Calculations with PBEsol in GPAW are used to find the strain along [100] under uniaxial stress at which ZrHfN2 (P4/mmm) has a transverse strain of −0.454 %, to within 0.060 %. Calculations are available for -2, -1, +1 and +2 % only.

The search is started at +1 %, which gives −0.285 %. It is known that a crystal that is stretched in one direction usually shrinks across it. As the current value is too high, +2 % is run next and gives −0.565 %. No available setting gives a value within the tolerance. The target of −0.454 % lies between the results for +1 % and +2 %, which are neighbours. Of these, +2 % is closer, at −0.565 %, and a linear estimate places the target at about +1.6 %.